We look for the pressure at which YTaO4 (P2/c) has a lattice parameter b of 5.49 Å (to within 0.01 Å), using BLYP in SIESTA. Runs can be performed at 0, 2.5, 5 and 7.5 GPa, but not at any intermediate setting.

Starting at 0 GPa, we obtain 5.63 Å. Because pressure usually shortens the lattice parameters, a value that is too high points toward 2.5 GPa. That run gives 5.55 Å. By a linear estimate the target lies near 4.4 GPa. The nearest setting we can use is 5 GPa, which gives 5.49 Å. This lies within the tolerance, which completes the search.

The table below lists all runs described above, in the order in which they were made.

```
pressure (GPa)  b (Å)
0                5.63
2.5              5.55
5                5.49
```